### The density of GeSiC2 (P-6m2) and the pressure that delivers it

The aim here is to find the pressure at which GeSiC2 (P-6m2) has a density of 3.557 g/cm³, give or take 0.040 g/cm³, using calculations with rev-vdW-DF2 in VASP. The choice is limited, as the calculations can be carried out only at 0, 2, 4, 6 and 8 GPa.

At 0 GPa, the starting point, the result is 3.438 g/cm³. Because pressure raises the density, a value that is too low points towards 2 GPa. Running that setting yields 3.658 g/cm³. No setting meets the target of 3.557 g/cm³. It lies between the values for the adjacent settings 0 GPa and 2 GPa, and both fall outside the tolerance. 2 GPa comes closest, with 3.658 g/cm³. A simple linear interpolation puts the crossing point at around 1.1 GPa.